This section searches 10 crystals of three elements for a mean nearest-neighbour distance of 1.83 Å, with a tolerance of 0.03 Å. The mean nearest-neighbour distance is calculated for each candidate in turn, with PET-OMAD-S+D3(BJ) in UPET 0.3.1. Already available for all candidates is the mean atomic mass, listed here:

| candidate | mean atomic mass (u) |
|---|---|
| AlGa3P4 (P-4m2) | 45 |
| KNbO3 (P4mm) | 36 |
| AlB5N6 (P-62m) | 14 |
| ZnCd3Se4 (Amm2) | 90 |
| ZrGeO4 (I4_1/a) | 38 |
| Mg2Al2Se5 (P-3m1) | 55 |
| CrMoO6 (Pm) | 30 |
| CdSiBi2 (I-42d) | 140 |
| InAlN2 (Pmn2_1) | 42 |
| SnSiO4 (P2) | 35 |

For crystals of three elements, earlier results suggest that the mean nearest-neighbour distance is mostly larger where the mean atomic mass is higher. The choice of candidates follows this trend.

1. The search starts with InAlN2, whose mean nearest-neighbour distance comes out as 1.94 Å.
2. The result is above the target. The next candidate, CrMoO6, has a lower mean atomic mass of 30 u and gives 1.66 Å.
3. Too low, so ZrGeO4 is tried next, with a higher mean atomic mass of 38 u. Its result is 1.83 Å.

Since the value is within the tolerance, this crystal is the answer, and no further crystals need to be checked.